# Which of the crystals with the cubic perovskite structure has the wanted elastic constant C11

An elastic constant C11 of 283.4 GPa, within 10.0 GPa, is wanted from one of 15 crystals with the cubic perovskite structure. Calculations with PBEsol in the unnamed code test the candidates one after another.

Each candidate's mean nearest-neighbour distance, taken from earlier calculations:

| candidate | mean nearest-neighbour distance (Å) |
|---|---|
| RbZnF3 | 2.2228 |
| KCdF3 | 2.3741 |
| ZnTlF3 | 2.2279 |
| SrTiO3 | 2.1067 |
| ZrCdO3 | 2.2142 |
| TiBiO3 | 2.1225 |
| SrGeO3 | 2.0593 |
| NbPbO3 | 2.1867 |
| CsSnI3 | 3.3130 |
| SrNbO3 | 2.1753 |
| KPdF3 | 2.2880 |
| CsSnF3 | 2.5528 |
| CsZnF3 | 2.2752 |
| BaSnO3 | 2.2317 |
| KZnF3 | 2.1940 |

Earlier results on crystals with the cubic perovskite structure show mean nearest-neighbour distance and elastic constant C11 moving in opposite directions in most cases. So a larger mean nearest-neighbour distance points to a lower elastic constant C11. First comes SrGeO3, with a result of 317.9 GPa. This lies above the target. We move to a larger mean nearest-neighbour distance and pick SrNbO3 (2.1753 Å). It gives 381.9 GPa. The rule of thumb failed for SrNbO3. Its result is further from the target, so mean nearest-neighbour distance is not the whole story. The search continues. Since the value is too high, the next candidate has a larger mean nearest-neighbour distance. That is KCdF3, with 2.3741 Å. Its result is 120.1 GPa. With a straight line through the last two results, we expect the target near a mean nearest-neighbour distance of 2.2501 Å. We take BaSnO3 (2.2317 Å) and get 284.4 GPa. That matches the target of 283.4 GPa. The search ends here.